## Finding the thickness of a film with (10-10) faces that gives CdSe (wurtzite) a desired mean nearest-neighbour distance

The question here is at which thickness of a film with (10-10) faces the mean nearest-neighbour distance of CdSe (wurtzite) reaches 2.6295 Å, within 0.0010 Å. Calculations with PBE+D4 in CP2K are used to answer it. Calculations are available only at the following settings: 7.5, 11.2, 14.9 and 18.7 Å.

A first calculation at 7.5 Å yields 2.6071 Å. The opening run was placed at the edge of the range of settings. Its result fell short of the target, which leaves only the settings on one side to explore. Moving to 11.2 Å gives 2.6211 Å. That moved in the right direction without reaching the target. A run further on, at 14.9 Å, gives 2.6300 Å. The result lies within the tolerance of the target value, so no further runs are needed.